At which pressure does the lattice parameter c of CuAgCl2 (R-3m) reach 19.2111 Å, within 0.0200 Å? We answer this with PBEsol calculations in the unnamed code. The choice of settings is limited to 0, 4, 8, 12 and 16 GPa.

The first run, at 8 GPa, gives 19.3300 Å. Too high, but a single point does not tell the direction. The second run, at 12 GPa, gives 19.4368 Å.

The linear estimate from the last two runs is about 3.5 GPa. We use the closest setting, 4 GPa, and get 19.2180 Å. This falls within the tolerance. The search is complete after three runs.